## Finding the share of Se replaced by Te that gives Zn4Se3S (P-43m) the right mean nearest-neighbour distance

Calculations with PBEsol in VASP are used to track down the share of Se replaced by Te at which the mean nearest-neighbour distance of Zn4Se3S (P-43m) comes to 2.47 Å, allowing a margin of 0.01 Å. Because runs can only be performed at 0, 33.3, 66.7 and 100 %, the question comes down to choosing among these settings.

A first calculation at 0 % yields 2.38 Å. The search began at the edge of the range, where the result turned out too low. That narrowed the options to settings on one side only, and the following run, with 66.7 %, gives 2.44 Å. That moved in the right direction without quite getting there, and a run further on at 100 % gives 2.47 Å. With 2.47 Å at 100 %, the target is met, and the search ends after three runs.